# The share of Si replaced by Ge required for a target density of Si4PbC5 (R3m)

The density of Si4PbC5 (R3m) should reach 5.7 g/cm³, within 0.1 g/cm³. The share of Si replaced by Ge needed for this is found from GFN1-xTB calculations in tblite. Calculations are available only at the following settings: 0, 25, 50, 75 and 100 %.

Starting at 0 %, the value comes out as 5.1 g/cm³.

A value that is too low at an extreme setting leaves one direction open. The search moves to 25 %, which gives 5.6 g/cm³. With this value inside the tolerance, the search is complete after two runs.